# Biaxial strain in the (001) plane needed for a target minimum direct gap of CsCdF3 (cubic perovskite)

The question is at which biaxial strain in the (001) plane the minimum direct gap of CsCdF3 (cubic perovskite) comes to 6.80 eV, within 0.02 eV. The runs use HSE06@PBE in GPAW. Before these calculations, the structures had been relaxed with PBEsol. The available settings are -2, -1, 0, +1 and +2 %. No other setting can be run.

First run at 0 %. Result: 6.76 eV. Below the target. One point gives no direction. Second run at +2 %: 6.53 eV. The last step went the wrong way. The next run is at -1 %, on the other side. It gives 6.80 eV. The target 6.80 eV is met within the tolerance. The search ends here.